At which biaxial strain in the (0001) plane does the density of VAlO3 (R-3) reach 4.48 g/cm³, within 0.01 g/cm³? We answer this with MACE-MPA-0 calculations in MACE 0.3.16. Runs can be carried out at -4.5, -3, -1.5 and 0 % but not in between or beyond these settings.

A first calculation at 0 % yields 4.34 g/cm³.

It is well established that stretching a crystal usually lowers its density. With the current value too low, the sensible next choice is −1.5 %, and it yields 4.41 g/cm³.

A straight line through the last two runs reaches the target at about −3.0 %. The nearest available setting is −3 %, which gives 4.48 g/cm³.

The result falls within the tolerance, which completes the search in three runs.